**Searching among crystals of space group P-43m that contain arsenic for a given lattice parameter a**

We have 11 crystals of space group P-43m that contain arsenic and want one with a lattice parameter a of 5.0340 Å, allowing 0.0400 Å. Calculations with PBE in VASP 6.6.1 are made for one candidate at a time. We start from the mean atomic mass of the candidates, known in advance and given in the following table.

| candidate | mean atomic mass (u) |
|---|---|
| Ga4Sb3As | 89.9 |
| GaB3As4 | 50.2 |
| Al3InAs4 | 61.9 |
| B4As3N | 35.3 |
| Ga4SbAs3 | 78.2 |
| Ti3As4 | 63.3 |
| InB3As4 | 55.9 |
| Hf3As4 | 119.3 |
| AlIn3As4 | 83.9 |
| Ga3InAs4 | 78.0 |
| Ga4As3P | 66.8 |

Earlier results for crystals of space group P-43m that contain arsenic show that those with a higher mean atomic mass mostly have a larger lattice parameter a. We use this to guide the choice.

1. Starting with AlIn3As4, we obtain 6.0628 Å.
2. Since we are above the target, we choose a crystal with a lower mean atomic mass. B4As3N, at 35.3 u, gives 4.5396 Å.
3. A linear estimate from the last two results points to a mean atomic mass of about 51.1 u. Of those left, GaB3As4 is nearest at 50.2 u. It gives 5.0608 Å.

This is the crystal we were looking for, and the search ends here after three runs.